### Screening of crystals of two elements for a target Drude plasma energy

Among 12 crystals of two elements, a crystal with a Drude plasma energy of 7.40 eV within 0.20 eV is sought. The candidates are calculated one after another with WC in FLEUR MaX-R8.1. Prior to these calculations, the structures were relaxed with PBEsol.

The following table lists the candidates together with their Fermi velocity, taken from earlier calculations.

```
candidate	structure	mean Fermi velocity (×10⁵ m/s)
YS	rock salt	8.933
AlAg	R-3m	9.398
CuIr	P4/mmm	3.526
MoC	WC type	5.769
TaMo	Cmmm	6.978
ZrH2	I4/mmm	4.545
BaCd	CsCl type	6.332
MoP	WC type	6.259
TaC	rock salt	9.573
LaTe	rock salt	6.478
LuH2	fluorite	7.167
NbC	rock salt	8.231
```

For crystals of two elements, it is known from earlier results that the Drude plasma energy is mostly higher where the Fermi velocity is higher. This relation served as a guide in the search. A value of 8.28 eV is found for the first candidate, TaC. To lower the result, a crystal with a lower Fermi velocity is selected: NbC (8.231 ×10⁵ m/s). Its calculation yields 7.58 eV. This crystal meets the target within the tolerance and is thus the one being looked for.